This search runs through 10 films that contain nickel, one PBEsol calculation in VASP at a time, until an ionisation energy of 3.60 eV, within 0.04 eV, turns up.

Earlier calculations already give the mean nearest-neighbour distance of each candidate, listed below.

```
candidate          crystal structure   film  mean nearest-neighbour distance (Å)
LuNiP(110)              half-Heusler  4.1 Å                                2.374
LaNiBi(110)             half-Heusler  4.7 Å                                2.513
LuScNi2Sb2(11-20)                R3m  4.3 Å                                2.461
CoNiB2(110)                     Amm2  4.1 Å                                1.886
HfNiSi(110)             half-Heusler  8.1 Å                                2.383
CaZrNi2Sb2(11-20)                R3m  6.5 Å                                2.563
Mg3NiC4(010)                    Immm  4.3 Å                                1.699
NiTeSe(11-20)                   P3m1  3.7 Å                                2.342
BaTiNi2Sb2(11-20)                R3m  6.4 Å                                2.515
Y2Ni2BiSb(11-20)                 R3m  8.9 Å                                2.622
```

Earlier results for films that contain nickel show that those with a larger mean nearest-neighbour distance mostly have a lower ionisation energy. This trend guides the choice of candidates.

First up is Mg3NiC4(010), yielding 4.00 eV.

Too high. We turn to CoNiB2(110), whose mean nearest-neighbour distance is larger at 1.886 Å, and obtain 5.41 eV.

CoNiB2(110) goes the wrong way, which shows that the mean nearest-neighbour distance alone does not decide the outcome. We carry on. Since the value lies above the target, we choose Y2Ni2BiSb(11-20) for its larger mean nearest-neighbour distance, 2.622 Å. Its result is 3.58 eV.

This is the crystal the search is after, found after three runs.